I want to find which of 12 crystals that contain titanium has a formation energy of -0.47 eV/atom, within 0.06 eV/atom. I calculate the formation energy one candidate at a time with PET-MAD-S 1.6 in UPET.

I list the mean nearest-neighbour distance of each candidate here, as known from earlier calculations.

| candidate | mean nearest-neighbour distance (Å) |
|---|---|
| TiTaSi2 (Pmm2) | 2.59 |
| Ti5W3Si6Ge2 (Pmm2) | 2.60 |
| TiWMo2Ge8 (Pm) | 2.60 |
| Ti2Ga (P6_3/mmc) | 2.64 |
| Ti4CN2 (I4/mmm) | 2.08 |
| Ti2V2CN3 (Pmm2) | 2.06 |
| TiAl3N4 (P-43m) | 1.91 |
| Ti4AlBiC2 (P-6m2) | 2.34 |
| Ti7Nb2 (P-6m2) | 2.72 |
| TiPtSi2 (Pmn2_1) | 2.52 |
| TiAlIrW (F-43m) | 2.68 |
| TiNbAl5Cu (P4/mmm) | 2.69 |

Among crystals that contain titanium, a larger mean nearest-neighbour distance has mostly gone with a higher formation energy in earlier results, so I let that guide which candidate to try. Starting with Ti4CN2, I obtain a formation energy of -1.56 eV/atom. To bring the value up I go to a larger mean nearest-neighbour distance: Ti2Ga at 2.64 Å gives -0.47 eV/atom. So this is the one, found after two runs.